## Finding the pressure that gives Ni3Cu3Sn2 (R3m) a chosen lattice parameter c

For Ni3Cu3Sn2 (R3m), the question is which pressure gives a lattice parameter c of 20.3116 Å, with a tolerance of 0.0600 Å. The runs use PET-OMat-S in UPET 0.3.1. Calculations are available only at 0, 5, 10 and 20 GPa.

The search begins at 0 GPa, which gives 20.8658 Å. So far the value is too high. It is known that pressure usually shortens the lattice parameters, and this points to 10 GPa as the next setting. The calculation there gives 20.4358 Å.

The last step went the right way but not far enough, so the next run is at 20 GPa, further on. It gives 20.1130 Å. No available setting meets the target of 20.3116 Å. Its value lies between the results for the neighbouring settings 10 GPa and 20 GPa, but both miss the tolerance. The nearest is 10 GPa, at 20.4358 Å, and a linear interpolation places the target at about 13.8 GPa.

The table below lists all of these runs in the order in which they were made.

```
pressure (GPa)    c (Å)
0               20.8658
10              20.4358
20              20.1130
```